### Which pressure gives GaInP2 (P3m1) the wanted mean nearest-neighbour distance

The mean nearest-neighbour distance of GaInP2 (P3m1) was to be brought to 2.4443 Å, within 0.0008 Å, by choosing the pressure. Each run used GFN1-xTB in tblite. Runs were possible only at 0, 0.5, 1 and 1.5 GPa.

Run 1 was made at 0 GPa and gave 2.4554 Å. The last value came out too high. As pressure usually brings the atoms closer together, the appropriate side was clear, and 0.5 GPa produced 2.4500 Å.

A straight line through the two latest runs gave about 1.03 GPa for the target, so the next run was at 1 GPa, the closest available. It gave 2.4448 Å. The tolerance was met at this point, and the search for 2.4443 Å was complete.

All runs described above are listed below in the order in which they were made.

| pressure (GPa) | mean nearest-neighbour distance (Å) |
|---|---|
| 0 | 2.4554 |
| 0.5 | 2.4500 |
| 1 | 2.4448 |